**Screening crystals that contain tellurium by minimum direct gap**

Among 12 crystals that contain tellurium, we look for a crystal whose minimum direct gap equals 2.54 eV within 0.07 eV. Each candidate is calculated in turn with rSCAN in GPAW. The following table gives the mean atomic mass of each candidate, available before the search.

```
candidate             mean atomic mass (u)
Cd2TeSe (P-4m2)                     107.85
CdPbTe2 (P3m1)                      143.70
Na2Te (antifluorite)                 57.86
TaCu3Te4 (P-43m)                    110.25
K2Te (antifluorite)                  68.60
GeTe (rock salt)                    100.11
MgTe2 (Pa-3)                         93.17
CdTe (zinc blende)                  120.00
Na2TeBr6 (Fm-3m)                     72.56
Rb2Te (antifluorite)                 99.51
MgZn2Te3 (P3m1)                      89.64
GaCuTe2 (I-42d)                      97.12
```

Earlier results for crystals that contain tellurium show that those with a higher mean atomic mass mostly have a smaller minimum direct gap, and this trend guides the choice among the candidates.

1. For TaCu3Te4, the first candidate, we obtain a minimum direct gap of 1.78 eV.
2. The value falls short of the target, and we choose MgZn2Te3, whose mean atomic mass is lower at 89.64 u. It gives 1.86 eV.
3. This is too low, so we turn to a crystal with a lower mean atomic mass: K2Te, with 68.60 u, gives 2.55 eV.

This crystal is the one sought, and the search ends.